Search among crystals that contain zinc for a given formation energy

Target: a formation energy of -2.63 eV/atom, within 0.10 eV/atom, among 9 crystals that contain zinc. Candidates are run one by one with PBEsol in VASP.

The table lists the mean nearest-neighbour distance of every candidate, taken from earlier calculations.

| candidate | mean nearest-neighbour distance (Å) |
|---|---|
| Ti3TaZn2Si2 (Cmme) | 2.71 |
| Zn3SnO (Pm-3m) | 2.31 |
| Zn4SnO5 (R3m) | 2.00 |
| Zn2CuO3 (I-4m2) | 1.96 |
| MgZn2Pd (Heusler) | 2.67 |
| ZnInSiN3 (Cc) | 1.85 |
| Zn4Sn4SbP7 (P1) | 2.41 |
| Mg6ZnO7 (R-3m) | 2.11 |
| MgZnSi2O6 (R3) | 1.82 |

Guide for crystals that contain zinc, from earlier results: a larger mean nearest-neighbour distance mostly comes with a higher formation energy. The search starts with MgZn2Pd, which gives -0.37 eV/atom. That is too high, so a crystal with a smaller mean nearest-neighbour distance is next: ZnInSiN3, at 1.85 Å. It gives -0.60 eV/atom. Above the target. A smaller mean nearest-neighbour distance is tried with MgZnSi2O6 (1.82 Å), which gives -2.58 eV/atom. This is the crystal the search was for, and no further candidate is checked.